At what biaxial strain in the (100) plane is the density of HfTi3O8 (Cm) equal to 5.19 g/cm³, within 0.01 g/cm³? r2SCAN calculations in VASP give the answer. The available settings are -2, -1, 0, +1 and +2 %, and no others can be run.

Starting at +2 % gives 5.09 g/cm³. So far the result is too low. Because stretching a crystal usually lowers its density, the search moves to 0 %, which gives 5.16 g/cm³. A straight line through the two latest runs points to about −0.9 %. The run at −1 %, closest to it, gives 5.19 g/cm³. This meets the target of 5.19 g/cm³ within the tolerance, and the search ends after three runs.